Which of 11 crystals that contain nitrogen has a band gap of 3.9 eV, within 0.1 eV? We calculate the band gap for one candidate at a time, using TASK in GPAW. The crystal structures were relaxed with r2SCAN before these calculations.

We already know the mean atomic mass for all candidates. The table shows these values.

| candidate | structure | mean atomic mass (u) |
|---|---|---|
| MoN2 | P-6m2 | 41 |
| Sc2AlN3 | Immm | 26 |
| Ca2H3NO6 | P-62m | 16 |
| Sr2ZnN2 | I4/mmm | 54 |
| In8P7N | P3m1 | 72 |
| Sr2SiGeN4 | I-4 | 41 |
| GaBN2 | P-4m2 | 27 |
| GaN | zinc blende | 42 |
| ScN | zinc blende | 29 |
| InN | zinc blende | 64 |
| Na4P3C4N | Fmm2 | 21 |

Earlier results for crystals that contain nitrogen show a trend. Those with a higher mean atomic mass mostly have a smaller band gap. I used this to choose the next candidate.

First we calculate InN. It gives 0.2 eV. The result is below the target. The next candidate should have a lower mean atomic mass. We choose Na4P3C4N, at 21 u. It gives 3.2 eV. That value is too low. We move to a lower mean atomic mass and take Ca2H3NO6, whose mean atomic mass is 16 u. The result is 3.9 eV. It meets the target within the tolerance. The search needed three runs to find this crystal.